The aim was to find the biaxial strain in the (001) plane at which GaP (zinc blende) has a minimum direct gap of 2.140 eV, to within 0.020 eV, using G0W0@PBE calculations in ABINIT 10.8.3. The crystal structures had been relaxed beforehand with PBE. Calculations are available only at -1.2, 0, +1.2 and +2.4 %, so the answer is limited to these settings.

We started at 0 %, which gives 2.330 eV. As the result is too high and the direction is not yet known, a second run at -1.2 % followed, giving 2.413 eV. A straight line through the last two runs reaches the target at about +2.7 %. The nearest available setting is +2.4 %, which gives 1.924 eV. A linear estimate from the last two runs points to about +0.8 %. We used +1.2 %, as near to this as possible, and found 2.129 eV. This is within the tolerance, which ends the search after four runs.